Problem: which of 11 crystals that contain nitrogen has a density of 10.539 g/cm³, within 0.300 g/cm³? The density is calculated with MACE-MPA-0 in MACE 0.3.16, one candidate at a time.

The candidates, with their known mean atomic mass:

```
candidate,mean atomic mass (u)
Ca3AsN (Pm-3m),41.83
HfTi3N4 (C2/m),47.26
Hf2Mo2CN3 (P3m1),75.36
Nb2WCN2 (Immm),68.28
VCdN2 (R-3m),47.84
MgSnN2 (Ima2),42.76
Ti2NbN3 (Cmmm),38.44
ZrNbCN (P4/nmm),52.54
HfSi4GeN8 (Pm),33.97
Hf5C2N3 (R-3m),95.85
TaNbN2 (Pm),75.47
```

In earlier results for crystals that contain nitrogen, the mean atomic mass and the density mostly rise together: a higher mean atomic mass, a higher density. This trend guides the search among the candidates. For Hf2Mo2CN3, the first candidate, the calculated density is 11.039 g/cm³. The last result is too high, so the next candidate has a lower mean atomic mass: Nb2WCN2, with 68.28 u. It gives 10.450 g/cm³. This crystal meets the target 10.539 g/cm³ within the tolerance, so it is the one sought. The search ends after two runs.